Determination of the biaxial strain in the (0001) plane required for a given minimum direct gap of SiC (P3m1)

Calculations with PBEsol, carried out in VASP 6.6.1, are used to find the biaxial strain in the (0001) plane at which SiC (P3m1) has a minimum direct gap of 2.063 eV, to within 0.020 eV. At settings other than -1.5, -0.75, 0, +0.75 and +1.5 %, no runs could be done.

A first run is made at 0 %. It gives 2.139 eV.

This value is too high. Since a single run does not indicate in which direction to proceed, a second run is made at −0.75 %. It gives 2.058 eV.

This result is close enough to the target of 2.063 eV, so the search stops here, after two runs in total.